# Matching a target effective hole mass within a set of crystals of three elements

Sought: which of 10 crystals of three elements has an effective hole mass of 2.20 mₑ, within 0.06 mₑ. The effective hole mass is calculated with PBE in GPAW, one candidate at a time.

Earlier calculations give the following values of minimum direct gap for the candidates.

| candidate | structure | minimum direct gap (eV) |
|---|---|---|
| SnPb3Te4 | P4/mmm | 0.41 |
| AlIn5P6 | P-4m2 | 0.76 |
| Mg5HgO6 | P2/m | 1.63 |
| HfSi3O8 | C2/m | 3.44 |
| FeHO2 | Pnma | 0.48 |
| Zr5SnN8 | R-3m | 1.37 |
| Cs4Cu6Te5 | P31m | 1.99 |
| Al2PN | Pmc2_1 | 0.71 |
| CsPt2Se3 | R-3m | 1.03 |
| MgSiO3 | Ibam | 4.78 |

Among crystals of three elements, a larger minimum direct gap has mostly gone with a larger effective hole mass in earlier results. The choice is guided by this. The search starts with AlIn5P6, for which an effective hole mass of 0.15 mₑ is obtained. To bring the result up, MgSiO3 is calculated next, with a larger minimum direct gap of 4.78 eV. It gives 2.21 mₑ. This crystal is the one sought, and the search ends.